Share of Zr replaced by Hf needed for a chosen density in ZrAlN2 (P-3m1)

Which share of Zr replaced by Hf brings the density of ZrAlN2 (P-3m1) to 8.1 g/cm³ within 0.2 g/cm³? Runs with PBE in VASP answer this. We can only run the calculations at 0, 25, 50, 75 and 100 %.

We start at 50 %. The result is 7.5 g/cm³. The result is below the target. A single run cannot tell the direction, so the next one is at 25 %. It gives 6.6 g/cm³. From the last two runs, a straight line hits the target at roughly 67 %. At 75 %, the closest setting, the result is 8.4 g/cm³. We found no setting within the tolerance. The target of 8.1 g/cm³ lies between the values for 50 % and 75 %. Of these, 75 % is closer, at 8.4 g/cm³. Interpolating between the two gives roughly 67 %.